Finding the biaxial strain in the (11-20) plane that gives TaNbN2 (P-6m2) a wanted mean nearest-neighbour distance

Question: what biaxial strain in the (11-20) plane gives TaNbN2 (P-6m2) a mean nearest-neighbour distance of 2.228 Å, within 0.001 Å? Runs at several settings with PBE in the unnamed code answer it. Possible runs are restricted to the settings 0, +1, +2 and +3 %.

Run 1 is at +1 %. It gives 2.221 Å. So far the result is too low. From physics we know that stretching a crystal usually moves its atoms apart. Following that, the next run is at +3 %, which gives 2.234 Å. A linear estimate through the two latest runs points to about +2.1 %. Taking the nearest setting, +2 %, we obtain 2.228 Å. This meets the target: at +2 % the value is 2.228 Å. The search took three runs.

The table below lists all runs described above, in the order in which they were made.

```json
[
  {"strain (%)": 1, "mean nearest-neighbour distance (Å)": 2.221},
  {"strain (%)": 3, "mean nearest-neighbour distance (Å)": 2.234},
  {"strain (%)": 2, "mean nearest-neighbour distance (Å)": 2.228}
]
```